At what biaxial strain in the (001) plane does the density of LaNbO4 (I4_1/a) come to 5.642 g/cm³? A result within 0.007 g/cm³ is accepted, and each run is made with PBE in VASP. Only a limited set of settings is available for the calculations, namely -0.75, 0, +0.75 and +1.5 %.

The search is begun at 0 %, where 5.686 g/cm³ is found. It is known that stretching a crystal usually lowers its density. With the current value too high, the setting is therefore moved to +1.5 %, and 5.591 g/cm³ is obtained.

From a linear estimate based on the last two results, the target should be reached near +0.69 %. The run is therefore made at +0.75 %, the closest setting available, and 5.639 g/cm³ is obtained. The target of 5.642 g/cm³ is thus met within the tolerance, and the search is complete after three runs.